**Mean nearest-neighbour distance of Ti2CoSi (F-43m) as a function of biaxial strain in the (001) plane, and where it meets the target**

For Ti2CoSi (F-43m), the aim is to find the biaxial strain in the (001) plane at which the mean nearest-neighbour distance becomes 2.593 Å, within 0.002 Å. This was done with PBE, using GPAW. I should say that runs are possible at -2, -1, 0, +1 and +2 % and at nothing in between.

The first setting tried was 0 %, and it gave 2.607 Å.

The value so far is too high. Since stretching a crystal usually moves its atoms apart, the next setting belongs on the side that corrects this, so I tried −1 %, which gives 2.599 Å.

Going by a straight line through the last two points, the target should be reached near −1.8 %. The nearest available setting, −2 %, gave 2.593 Å.

That meets the target within the tolerance, so there was no need to go further. In all, the search used three runs.